Finding a crystal of a chosen electron affinity among films that contain sulfur

A search is made among 9 films that contain sulfur for an electron affinity of 4.180 eV, within 0.040 eV. One candidate at a time is calculated, with HSE06@PBE in GPAW 26.7.0. The crystal structures had been relaxed with a different method, r2SCAN, before these calculations. Values of band gap from earlier calculations are given for each candidate in the table below.

| candidate | crystal structure | film | band gap (eV) |
|---|---|---|---|
| SnS2(001) | Fd-3m | 10.5 Å | 1.82 |
| Cd2HgTe2S(010) | Imm2 | 6.7 Å | 1.47 |
| Cd3SeS2(010) | Imm2 | 6.3 Å | 2.35 |
| AlGaS3(010) | Cc | 12.8 Å | 3.21 |
| Zn2CdS3(110) | Cmc2_1 | 11.7 Å | 3.18 |
| Zn3SeS2(11-20) | P3m1 | 5.8 Å | 3.38 |
| CdPbSeS(11-20) | R3m | 6.1 Å | 2.21 |
| Mg3HgSe2S2(11-20) | P3m1 | 8.3 Å | 2.95 |
| MgZn4S5(100) | Imm2 | 3.8 Å | 4.14 |

The choice was guided by earlier results for films that contain sulfur: where the band gap is larger, the electron affinity is mostly smaller.

Zn3SeS2(11-20) is calculated first. Its electron affinity comes out as 3.289 eV. The value lies below the target. A smaller band gap is therefore sought, and CdPbSeS(11-20), at 2.21 eV, gives 3.249 eV. Against the rule of thumb, CdPbSeS(11-20) moved the result away from the target. Clearly the band gap is not the only factor, and the search goes on. Since the last value falls short of the target, a candidate with a smaller band gap is chosen. Cd2HgTe2S(010) (1.47 eV) gives 4.175 eV. With this, a crystal matching the target of 4.180 eV is identified. The search ends here.